Screening crystals of space group Cm that contain sulfur by density

Using SevenNet-l3i5 in SevenNet, I calculate the density of 12 crystals of space group Cm that contain sulfur one at a time until one gives 5.36 g/cm³ within 0.10 g/cm³.

The table gives the known mean atomic mass of each candidate.

\begin{tabular}{lr}
\hline
candidate & mean atomic mass (u) \\
\hline
Hf2Si2SO7 & 46.4 \\
Zn4TeSeS2 & 66.5 \\
In2Ge2Te4S & 101.9 \\
Hg4TeSeS2 & 134.1 \\
Cd4TeSeS2 & 90.0 \\
Hf2Sn2SeS7 & 74.8 \\
BaPb3S2O10 & 61.4 \\
NaLiY2S4 & 42.0 \\
Hf2Sn2S5O3 & 66.9 \\
Na4SiGeS6 & 32.1 \\
Mg2TeS & 52.1 \\
Li2Ga2Se3S & 52.8 \\
\hline
\end{tabular}

I chose candidates with this in mind: among crystals of space group Cm that contain sulfur, earlier results show that the density is mostly higher where the mean atomic mass is higher.

I start with Li2Ga2Se3S, whose density comes out at 3.78 g/cm³.

Too low, so next comes Cd4TeSeS2 with a higher mean atomic mass of 90.0 u, giving 5.07 g/cm³.

A linear estimate gives a mean atomic mass of about 98.4 u. The nearest remaining candidate is In2Ge2Te4S with 101.9 u, and its result is 5.59 g/cm³.

The search ends here with no match. Judging by what I have computed and by the rule I followed, the mean atomic mass should lie between 90.0 u and 101.9 u. Among the candidates I have not yet tried, none lies there. Of all the crystals I did compute, In2Ge2Te4S came closest, with 5.59 g/cm³.